### Search of crystals of space group Cm for a crystal of given effective hole mass

I search 12 crystals of space group Cm for an effective hole mass of 0.79 mₑ ± 0.03 mₑ, calculating one candidate after another with PBE+D3(BJ) in VASP. Known band gaps from earlier calculations, one per candidate:

| candidate | band gap (eV) |
|---|---|
| Ge2SeS3 | 1.4 |
| In4Te2SeS | 0.3 |
| AlB7P2N6 | 0.6 |
| WMo2Se2S4 | 0.8 |
| AlInSe2 | 1.2 |
| In6TeSe2S3 | 0.4 |
| Hf5Se4S6 | 0.5 |
| Bi2Sb2Te4SeS | 0.3 |
| NbReSe2S2 | 0.5 |
| W3MoTeS7 | 0.9 |
| ZnSnS2 | 1.1 |
| MgSnO2 | 2.4 |

Within crystals of space group Cm, earlier results link a larger band gap to a larger effective hole mass in most cases. I let this steer the search.

My first run is for MgSnO2. The effective hole mass is 0.98 mₑ.

Above the target, so the next candidate should have a smaller band gap. Ge2SeS3, at 1.4 eV, gives 1.55 mₑ.

The result of Ge2SeS3 moved away from the target, against the rule of thumb, so the band gap is not all that counts. With the value too high, a candidate with a smaller band gap follows. In4Te2SeS, whose band gap is 0.3 eV, gives 0.13 mₑ.

A straight line through the last two results puts the target at a band gap of about 0.8 eV. Of those left, WMo2Se2S4 comes nearest (0.8 eV), and it gives 0.74 mₑ.

Fitting a straight line to the last two results gives a band gap of about 0.8 eV. The nearest candidate left is W3MoTeS7, at 0.9 eV, which gives 0.76 mₑ.

That puts it within the tolerance of the target, so this is the crystal sought, found after five runs.